**Selection of a crystal of prescribed volume per atom from crystals of space group Amm2 that contain boron**

For 11 crystals of space group Amm2 that contain boron, the volume per atom is computed candidate by candidate with PBEsol in GPAW until one reaches 7.735 Å³ within 0.200 Å³.

Known values of mean atomic mass for all candidates are as follows.

| candidate | mean atomic mass (u) |
|---|---|
| FePdB2 | 45.97 |
| Ti5NiSi2B | 40.56 |
| TaNbB2 | 73.87 |
| Cr2WB3 | 53.38 |
| Mn3W3B4 | 75.96 |
| FeNiB2 | 34.04 |
| Hf3CoRu2B3 | 92.11 |
| FeCo2NiB4 | 34.46 |
| Ti3Ga2Pd3B | 68.12 |
| GaB3Sb4 | 73.65 |
| FePtB2 | 68.14 |

The selection is guided by earlier results for crystals of space group Amm2 that contain boron: in these, mean atomic mass and volume per atom mostly increase together.

1. Initial candidate: Mn3W3B4, with 9.985 Å³.
2. This is above the target, so the next candidate has a lower mean atomic mass: Ti3Ga2Pd3B, with a mean atomic mass of 68.12 u. It gives 13.996 Å³.
3. The rule of thumb fails for Ti3Ga2Pd3B, showing that mean atomic mass is an incomplete guide. Further candidates are evaluated. Since the result is too high, the next candidate has a lower mean atomic mass. FeCo2NiB4, with 34.46 u, gives 7.709 Å³.

As this result lies within tolerance of the target value, this crystal is the one sought.